### Finding the strain along [010] under uniaxial stress at which GeSe (Pnma) reaches a target band gap

The aim is the strain along [010] under uniaxial stress at which GeSe (Pnma) has a band gap of 0.965 eV, to within 0.006 eV. Calculations use TM in VASP 6.6.1. The structures used here had earlier been relaxed with r2SCAN+rVV10. The choice is limited to -1.5, -0.75, 0, +0.75 and +1.5 %, since calculations are possible at these settings and at no others.

Starting at -0.75 %, the result is 0.859 eV. Too low, but the direction is not yet clear from a single run. A second run at -1.5 % gives 0.812 eV. The last two runs, joined by a straight line, point to about +0.94 %. At +0.75 %, the nearest available setting, the result is 0.963 eV. That result is within the tolerance, and the search stops after three runs.